The goal is a minimum direct gap of 0.22 eV, with a tolerance of 0.03 eV, among 9 crystals of space group Pm that contain selenium. We work through them one by one with PBE+D3(BJ) calculations in VASP.

Earlier calculations give us the mean nearest-neighbour distance for each candidate. They are collected here:

| candidate | mean nearest-neighbour distance (Å) |
|---|---|
| W4Se7S | 2.503 |
| Sb3AsTe4Se2 | 2.856 |
| Mo4SeS7 | 2.408 |
| Ga4Se3S | 2.423 |
| In8Te2Se5S | 2.668 |
| WMoTe2Se2 | 2.612 |
| ZrHf3Se2S6 | 2.556 |
| Sb2As2Te5Se | 2.850 |
| W4TeSe7 | 2.551 |

For crystals of space group Pm that contain selenium, the mean nearest-neighbour distance and the minimum direct gap have mostly moved in opposite directions in earlier results: a larger mean nearest-neighbour distance, a smaller minimum direct gap. That tells us where to look next. For the first run we take ZrHf3Se2S6 and get 0.66 eV. We're over the target, so the next candidate should have a larger mean nearest-neighbour distance. In8Te2Se5S has 2.668 Å, and it comes out at 0.28 eV. Since that's too high, we look for a larger mean nearest-neighbour distance. For Sb2As2Te5Se the mean nearest-neighbour distance is 2.850 Å, and the result is 0.26 eV. The result is above the target, so we pick a crystal with a larger mean nearest-neighbour distance, namely Sb3AsTe4Se2 at 2.856 Å, and get 0.20 eV. That meets the target: Sb3AsTe4Se2 gives 0.20 eV, after four runs in total.